For AlN (wurtzite), the band gap is to be brought to 6.47 eV within 0.02 eV by choosing the biaxial strain in the (0001) plane. Runs use G0W0@LDA in ABINIT 10.8.3. The structures used here were relaxed in advance at the LDA level. The choice is restricted to -2.4, -1.6, -0.8 and 0 %.

At −1.6 %, the first calculation gives 6.41 eV.

The value is below the target. With only one run the direction is unclear, so −2.4 % is tried next, giving 6.46 eV. That is within the tolerance, so the search ends here.